Among 12 crystals that contain nitrogen, the task is to find one with a minimum direct gap of 5.20 eV, within 0.10 eV. The minimum direct gap is calculated with vdW-DF3-opt2 in Quantum ESPRESSO, one candidate at a time.

Earlier calculations give the volume per atom of each candidate, as listed below.

| candidate | volume per atom (Å³) |
|---|---|
| GaN (rock salt) | 9.557 |
| GaN (P4_2/mnm) | 12.069 |
| Al3Ga2InN6 (P3m1) | 11.713 |
| Ge2N2O (Cmc2_1) | 13.827 |
| H4CN2O (P2_12_12) | 8.236 |
| GaN (zinc blende) | 11.533 |
| BN (Fmm2) | 8.906 |
| H4C9N2O (C2/m) | 9.366 |
| HfSi5N8 (I-4) | 10.607 |
| Si3N4 (P6_3/m) | 10.578 |
| GaN (wurtzite) | 11.531 |
| ZrSi5N8 (I-4) | 10.645 |

For crystals that contain nitrogen, earlier results indicate that the minimum direct gap is mostly smaller where the volume per atom is larger. The choice of candidates follows this trend. The first candidate is Al3Ga2InN6, and its minimum direct gap comes out at 1.25 eV. That is too low. A candidate with a smaller volume per atom is needed, so H4CN2O (8.236 Å³) comes next and gives 5.25 eV. The result lies within the tolerance, which makes this the crystal the search set out to find.